To find out which strain along [111] under uniaxial stress brought the transverse strain of ZnS (zinc blende) to 0.473 % (within 0.050 %), I did a series of calculations in Quantum ESPRESSO with WC. I was limited to runs at -2, -1, +1 and +2 %, so no intermediate settings were tried.

I started at +1 %, which gave -0.243 %. Since a crystal that is stretched in one direction usually shrinks across it and the current value was too low, the next run went to -1 %. That run gave 0.243 %. From a linear estimate based on the last two runs, the target lay at about -1.9 %. I used -2 %, the nearest setting available, and got 0.494 %. That was within the tolerance of the target, so the search stopped there.